The mean nearest-neighbour distance of KCO2 (Pbam) as a function of shear strain between [010] and [001]: locating the target

This part of the work searches over shear strain between [010] and [001] for KCO2 (Pbam) until its mean nearest-neighbour distance matches 1.679 Å to within 0.001 Å, using revPBE calculations in SIESTA. We can carry out the calculations at 0, +1.5, +3 and +4.5 %, and at no other settings.

The first run, at 0 %, gives 1.688 Å.

A value that is too high from the very end of the range narrows things down to one side. Our next run therefore used +3 %, and it returned 1.682 Å.

Drawing a straight line through the last two results puts the target near +4.5 %. We ran the closest available setting, +4.5 %, and got 1.679 Å.

This meets the target of 1.679 Å within the tolerance, and the search is finished.

The table below lists every run described above, in the order in which it was done.

\begin{tabular}{lr}
\hline
strain (\%) & mean nearest-neighbour distance (Å) \\
\hline
0 & 1.688 \\
3 & 1.682 \\
4.5 & 1.679 \\
\hline
\end{tabular}